We sought the pressure at which the longitudinal speed of sound of SiC (wurtzite) reaches 12.14 km/s, within 0.01 km/s. The longitudinal speed of sound was calculated with PBEsol in Quantum ESPRESSO. Only 0, 2, 4 and 6 GPa are available as settings for the runs.

A first calculation at 0 GPa yields 12.07 km/s.

The result of the first run was too low. That run used a setting at the end of the range, so only one side was left to search. With 4 GPa, the value was 12.20 km/s.

From a straight line through the last two results, the target lies at about 2.2 GPa. At 2 GPa, the closest setting, the value is 12.14 km/s.

This lies within the tolerance, which ends the search after three runs.